This part of the data set asks at which strain along [110] under uniaxial stress the uniaxial stress of BN (zinc blende) reaches 26.09 GPa, within 3.00 GPa. The answer comes from calculations with PBEsol in Quantum ESPRESSO. Within this data set, results can only be looked up at -3, -1.5, +1.5 and +3 %.

The first setting tried is +1.5 %, and the result is 12.90 GPa.
Because more stretching needs more tensile stress, a value that is too low tells us which side to search next. The next setting is +3 %, with a result of 24.58 GPa.
Since this falls within the tolerance, the search is complete.